Which of these 9 films with (001) faces that contain oxygen has a minimum direct gap of 2.7 eV, within 0.1 eV? To find out, I calculate the minimum direct gap for one candidate at a time with PBEsol in GPAW.

The table below lists the mean nearest-neighbour distance for each candidate, taken from earlier calculations.

| candidate | crystal structure | film | mean nearest-neighbour distance (Å) |
|---|---|---|---|
| CaSO4(001) | Cmcm | 10.5 Å | 1.63 |
| TiGeO4(001) | P2_1/c | 9.8 Å | 1.85 |
| TiO2(001) | Pnma | 13.6 Å | 1.83 |
| SrCa2O3(001) | – | 14 Å, Sr at the surface | 2.39 |
| YNbO4(001) | P2/c | 5.3 Å | 1.91 |
| TaAlO4(001) | – | 10 Å, O at the surface | 1.87 |
| SiGeO4(001) | P2_1 | 14.0 Å | 1.66 |
| Mg3Zn2O5(001) | Immm | 22.5 Å | 2.08 |
| Sn3S2O4(001) | – | 8 Å, S at the surface | 2.13 |

In earlier results for films with (001) faces that contain oxygen, the ones with a larger mean nearest-neighbour distance were mostly the ones whose minimum direct gap was smaller, and that guided the order of the search.

First came SrCa2O3(001). Its minimum direct gap came out at 2.0 eV.

Too low, so the search moved to a smaller mean nearest-neighbour distance. The next candidate, Sn3S2O4(001) with 2.13 Å, gave 0.8 eV.

The result for Sn3S2O4(001) did not follow the rule of thumb and moved away from the target. The mean nearest-neighbour distance is clearly not the only thing that matters, so I kept going. Since the result is below the target, I moved to a smaller mean nearest-neighbour distance and took TiO2(001) (1.83 Å), which gave 2.8 eV.

That matches the target of 2.7 eV within the tolerance, so this is the crystal I was looking for. It took three runs to find it.